To determine the biaxial strain in the (010) plane at which Y2O3 (P2_1/m) attains a volume per atom of 14.14 Å³, within 0.03 Å³, a series of MACE-MPA-0 calculations was carried out in MACE. Calculations are available only at -0.75, 0, +0.75 and +1.5 %, so the search is confined to these settings.

A first run at 0 % produces 14.08 Å³. It is known that stretching a crystal usually gives it more volume. As the result so far was too low, the search continued with +1.5 %, yielding 14.40 Å³. The target lies between the results at 0 % and +1.5 %, so the next calculation is made at +0.75 %, between them. It gives 14.24 Å³. The neighbouring settings 0 % and +0.75 % enclose the target of 14.14 Å³, yet both results miss it by more than the tolerance. The best available choice is therefore 0 %, which gives 14.08 Å³. A straight line between the two results meets the target near +0.28 %.